Finding a crystal with a set band gap among crystals of three elements

The task is to find, among 11 crystals of three elements, one whose band gap is 2.84 eV, within 0.08 eV. Candidates are calculated one after another with GLLB-SC in GPAW 26.7.0. The geometries were taken from an earlier relaxation with r2SCAN+D3(BJ). The mean atomic mass of each candidate is already known and listed below:

```json
[
  {"candidate": "ScHO2", "structure": "Cmc2_1", "mean atomic mass (u)": 19.5},
  {"candidate": "Mo2Se3S", "structure": "P3m1", "mean atomic mass (u)": 76.8},
  {"candidate": "HgPbTe2", "structure": "R3m", "mean atomic mass (u)": 165.7},
  {"candidate": "SbSI", "structure": "Pnma", "mean atomic mass (u)": 93.6},
  {"candidate": "WMoSe4", "structure": "Pmmn", "mean atomic mass (u)": 99.3},
  {"candidate": "HfSnS4", "structure": "P3m1", "mean atomic mass (u)": 70.9},
  {"candidate": "As2SeS2", "structure": "I4_1md", "mean atomic mass (u)": 58.6},
  {"candidate": "Ga2TeSe", "structure": "P6_3mc", "mean atomic mass (u)": 86.5},
  {"candidate": "GaIn3Se4", "structure": "P3m1", "mean atomic mass (u)": 91.3},
  {"candidate": "Ga4TeSe3", "structure": "P2/m", "mean atomic mass (u)": 80.4},
  {"candidate": "Sn3Se4S2", "structure": "R3", "mean atomic mass (u)": 81.8}
]
```

Earlier results for crystals of three elements point to a trend. A higher mean atomic mass mostly comes with a smaller band gap, so we pick candidates accordingly.

The calculation for ScHO2, our first candidate, gives a band gap of 7.73 eV.

That result is too high, so a crystal with a higher mean atomic mass comes next: WMoSe4, whose mean atomic mass is 99.3 u. It gives 1.42 eV.

From the last two results, a linear estimate places the target at a mean atomic mass of about 81.3 u. Among the candidates left, Sn3Se4S2 with 81.8 u is nearest. It gives 1.69 eV.

The result is below the target, which points to a crystal with a lower mean atomic mass. For HfSnS4, with a mean atomic mass of 70.9 u, the value obtained is 2.29 eV.

Drawing a straight line through the two latest results gives a mean atomic mass of about 60.9 u. We take As2SeS2, at 58.6 u the closest of those left, and get 2.88 eV.

This is the crystal we were looking for, so the search ends here.